**Searching films that contain arsenic for a target band gap**

This search covered 10 films that contain arsenic and sought a band gap of 0.898 eV, within 0.070 eV. Each candidate was calculated individually with PBE+D3(BJ) using CP2K. Prior calculations supplied the mean nearest-neighbour distance for the candidates, which is tabulated as follows.

| candidate | crystal structure | film | mean nearest-neighbour distance (Å) |
|---|---|---|---|
| InAs(110) | zinc blende | 6.5 Å | 2.6595 |
| Sn4As3(10-11) | R-3m | 3.5 Å | 2.7087 |
| AlGaBiAs(11-20) | R3m | 10.8 Å | 2.5411 |
| SrCd2SbAs(11-20) | – | 9 Å, As at the surface | 2.8531 |
| Ba6SiGe3As2(010) | – | 8 Å, As at the surface | 2.9880 |
| CaCdAsBr(11-20) | P-6m2 | 7.2 Å | 2.7431 |
| Al4SbAs3(10-10) | – | 14 Å, Sb at the surface | 2.4714 |
| Ga5As2P3(110) | – | 10 Å, As at the surface | 2.3556 |
| AlAs(10-10) | – | 14 Å, As at the surface | 2.4343 |
| Al4As3P(10-10) | – | 14 Å, P at the surface | 2.3975 |

Earlier results for films that contain arsenic showed that those with a larger mean nearest-neighbour distance mostly had a smaller band gap. This trend guided the choice of candidates. The search started with InAs(110) and obtained 0.500 eV. This result was too low, so a crystal with a smaller mean nearest-neighbour distance was taken next: Al4SbAs3(10-10), with 2.4714 Å, gave 0.693 eV. The result fell short of the target, so a candidate with a smaller mean nearest-neighbour distance was calculated next. For Al4As3P(10-10), with 2.3975 Å, the result was 1.640 eV. From a straight line through the two latest results, the target was expected near a mean nearest-neighbour distance of 2.4554 Å. We therefore calculated AlAs(10-10), with 2.4343 Å, and obtained 1.514 eV. The search terminated after four runs without identifying the wanted crystal. Its mean nearest-neighbour distance was constrained by the results and the guiding rule to lie between 2.4343 Å and 2.4714 Å, yet the untried candidates all lay outside this range. The result closest to it was 0.693 eV, obtained for Al4SbAs3(10-10).